The question here is at which strain along [001] under uniaxial stress the volume per atom of Na3Ag2Cl5 (C2/m) reaches 22.70 Å³, within 0.01 Å³. We answer it with PBE calculations in VASP 6.6.1. Runs can be done at -0.75, 0, +0.75 and +1.5 %, but not at any setting in between or beyond.

The search begins at −0.75 %, with a result of 22.54 Å³. The value we have is too low, and we know that stretching a crystal usually gives it more volume. That points us to +0.75 %. This run gives 22.64 Å³. From a straight line through the two latest results, the target should be reached at about +1.65 %. Running at +1.5 %, the nearest option, gives 22.70 Å³. That meets the target of 22.70 Å³. The search is complete after three runs.